On the pressure at which AlSb (zinc blende) attains a set transverse speed of sound

For AlSb (zinc blende), the pressure is varied until the transverse speed of sound equals 2.48 km/s within 0.01 km/s. All runs use PET-OMAD-S in UPET. Only the settings 0, 2, 4 and 6 GPa can be used for runs.

First, 0 GPa is tried, giving 2.63 km/s.

The result from the first run, made at one end of the settings, is too high. The search is thus confined to one side, and 4 GPa follows. The value obtained is 2.48 km/s.

This is close enough to the target. The search was completed in two runs.